**Finding the pressure at which BiSbSe3 (R3m) reaches a wanted mean nearest-neighbour distance**

We look for the pressure at which BiSbSe3 (R3m) has a mean nearest-neighbour distance of 2.8197 Å (to within 0.0020 Å), using r2SCAN in VASP 6.6.1. Runs can be performed at 0, 2, 4 and 8 GPa, but not at any intermediate setting.

We start at 0 GPa, which gives 2.8372 Å. The value we have is too high, and pressure usually brings the atoms closer together. This places the next run at 2 GPa, which returns 2.8317 Å. Drawing a straight line through the latest two points puts the target near 6.4 GPa. At 8 GPa, the closest setting, the result is 2.7949 Å. By a linear estimate the target lies near 4.0 GPa. The nearest setting we can use is 4 GPa, which gives 2.8199 Å. That result meets the target of 2.8197 Å within the tolerance, and we stop after four runs.